Candidates: 12 crystals that contain molybdenum. The maximum zone-centre phonon frequency without LO shift of each is calculated in turn with PET-OMat-S in UPET 0.3.1 until one reaches 806.2 cm⁻¹ within 20.0 cm⁻¹.

Candidate mean nearest-neighbour distances from earlier calculations are tabulated below.

| candidate | structure | mean nearest-neighbour distance (Å) |
|---|---|---|
| TiMo2 | I4/mmm | 2.705 |
| TiMoN | I4_1md | 2.036 |
| HfMoCN | Pm | 2.099 |
| Ni2CuMo | P-6m2 | 2.545 |
| CrMoCN | R3m | 2.044 |
| VW2MoSi8 | Cmmm | 2.595 |
| Zr4Fe3Mo5 | C2/m | 2.709 |
| Cd6Mo | Fm-3m | 3.014 |
| AlMo2Si2N5 | R3m | 1.968 |
| Zr2NbMo3N6 | P3m1 | 2.183 |
| Hf3Nb2Mo3N8 | Pm | 2.220 |
| Li2Cu2MoS4 | I-42m | 2.342 |

For crystals that contain molybdenum, earlier results show that those with a larger mean nearest-neighbour distance mostly have a lower maximum zone-centre phonon frequency without LO shift. The next candidate is chosen on this basis.

Zr2NbMo3N6 is calculated first. Its maximum zone-centre phonon frequency without LO shift is 600.8 cm⁻¹.

The last value is too low. Moving to a smaller mean nearest-neighbour distance, the next candidate is AlMo2Si2N5, with 1.968 Å. It gives 810.3 cm⁻¹.

This is the crystal sought, and the search ends.